Setting the band gap of BaS (rock salt) through the thickness of a film with (001) faces

The aim here is to find the thickness of a film with (001) faces at which BaS (rock salt) has a band gap of 2.11 eV, within 0.01 eV, using PBE calculations in FLEUR MaX-R8.1. Only the settings 9.6, 12.9, 16.1 and 19.3 Å are available for runs in this workflow.

A first calculation at 12.9 Å returns 2.17 eV. This is too high, and one run does not show which way to go, so a second run is made at 19.3 Å. It gives 2.11 eV. With this value inside the tolerance, the workflow finishes.